The biaxial strain in the (001) plane is varied until the volume per atom of Ti2BrN2Cl (Pmm2) lies within 0.03 Å³ of 17.32 Å³. The volume per atom is obtained with MACE-MPA-0+D3(BJ) in MACE 0.3.16. Only the settings -1.5, -0.75, 0, +0.75 and +1.5 % are available for calculation.

The first run, at +0.75 %, gives 17.49 Å³.

The last result was too high. The relevant physical fact is that stretching a crystal usually gives it more volume. Accordingly, 0 % was chosen next. This run gave 17.34 Å³.

The target is met within the tolerance. The search ends with this run.